The aim is an effective hole mass of 0.386 mₑ, within 0.070 mₑ, among 11 crystals that contain tantalum. Each candidate gets its own PBEsol calculation in GPAW.

Known minimum direct gaps of the candidates, taken from earlier calculations:

```json
[
  {"candidate": "ScTaO4", "structure": "Cmmm", "minimum direct gap (eV)": 2.55},
  {"candidate": "TaNbCu6S8", "structure": "P-42m", "minimum direct gap (eV)": 1.92},
  {"candidate": "TaAlO4", "structure": "Cmmm", "minimum direct gap (eV)": 1.82},
  {"candidate": "TaNbIn2O8", "structure": "P2", "minimum direct gap (eV)": 3.54},
  {"candidate": "TaAgS3", "structure": "R3c", "minimum direct gap (eV)": 0.85},
  {"candidate": "ScTa3O9", "structure": "Pnma", "minimum direct gap (eV)": 2.67},
  {"candidate": "TaInN2O", "structure": "C2/m", "minimum direct gap (eV)": 0.67},
  {"candidate": "Ta3SbO10", "structure": "P4mm", "minimum direct gap (eV)": 1.65},
  {"candidate": "TaAsO4", "structure": "Cmmm", "minimum direct gap (eV)": 0.99},
  {"candidate": "Y2TaNbO8", "structure": "P-4m2", "minimum direct gap (eV)": 2.36},
  {"candidate": "YTaSi2O8", "structure": "I-4m2", "minimum direct gap (eV)": 3.62}
]
```

Earlier results for crystals that contain tantalum show that those with a larger minimum direct gap mostly have a larger effective hole mass. This guides the choice among the candidates.

First candidate: Y2TaNbO8, with an effective hole mass of 2.831 mₑ. Too high. Next is TaAgS3, which has a smaller minimum direct gap (0.85 eV), giving 1.029 mₑ. Above target, so the next pick is TaInN2O, whose minimum direct gap, 0.67 eV, is smaller. Result: 0.391 mₑ. Found it. This crystal meets the tolerance after three runs.